# Searching crystals of four elements for a target net spin moment per atom

We calculate the net spin moment per atom of 14 crystals of four elements one after another, with optB88-vdW in SIESTA, until one lands within 0.07 μB of 0.83 μB. A prior relaxation with PBE supplies the structures used here.

Earlier calculations supply the densities of states near the Fermi level listed here for all candidates.

```
candidate,structure,DOS within 0.2 eV of the Fermi level (states/eV per atom)
VBiSe2O2,Cmmm,0.55
AlCoRuSn,P4mm,0.41
AlCoRuGe,P4mm,0.41
Y4MgScFe2,R-3m,1.64
MnFe3Ni3Pd,P4mm,0.77
LiScFe2O4,P4/mmm,0.46
Sc2CoMoO6,C2/m,0.60
Ba2TaRuO6,Fm-3m,0.37
La2TiFeO6,P4/mmm,0.32
Sr2TiRuO6,I4/m,0.33
CdCoC2S6,R-3,0.42
HfTiVN3,Imm2,0.52
Ba2ZrRuO6,Fm-3m,0.28
Fe3CoNiPd,P4mm,1.11
```

Earlier results for crystals of four elements show a trend: the densities of states near the Fermi level and net spin moments per atom mostly rise together. This trend steers the choice of the next candidate. The candidate HfTiVN3 goes first and gives 0.18 μB. That is too low, so the next candidate has a higher density of states near the Fermi level: MnFe3Ni3Pd, at 0.77 states/eV per atom. It gives 1.76 μB. By a straight line through the last two results, the target lies near a density of states near the Fermi level of 0.62 states/eV per atom. Closest among those left is Sc2CoMoO6 with 0.60 states/eV per atom, and it gives 0.28 μB. No candidate is left to try in the range that matters. The rule guiding the search, together with the results so far, puts the density of states near the Fermi level of the wanted crystal between 0.60 states/eV per atom and 0.77 states/eV per atom. The closest value so far is 0.28 μB, for Sc2CoMoO6. The search ends here.